This search asks which biaxial strain in its plane gives AlN (single layer) a mean nearest-neighbour distance of 1.8099 Å, within 0.0030 Å. The calculations are done with PBE in GPAW. Runs can be done at -1.6, -0.8, 0, +0.8 and +1.6 %, but not at any setting in between or beyond.

Our starting point is +0.8 %, which gives 1.8247 Å. The current result is too high. Given that stretching a crystal usually moves its atoms apart, the setting -0.8 % is the sensible next step, and it yields 1.7957 Å. A linear estimate from the last two runs points to about -0.02 %. We use 0 %, the nearest setting we can run, and obtain 1.8102 Å. That is close enough to the target of 1.8099 Å, so the search ends after three runs.